The target is a strain normal to the plane of 0.99 % for Al2SnO5 (P-1), within 0.10 %. I varied the biaxial strain in the (001) plane and calculated each setting with PBE in GPAW 26.7.0. The settings available to me are -1.6, -0.8, +0.8 and +1.6 %, and nothing in between.

I started at −0.8 %. That gives 0.68 %. The current value is too low. The relevant fact here is that a crystal that is stretched in a plane usually gets thinner across it. Following it, the next setting is −1.6 %. That run gives 1.37 %. So there is no setting that works. 0.99 % lies between what −1.6 % and −0.8 % give, and they are adjacent. Both results are outside the tolerance. Of the two, −0.8 % is closer at 0.68 %. A straight-line estimate gives about −1.16 % for the target.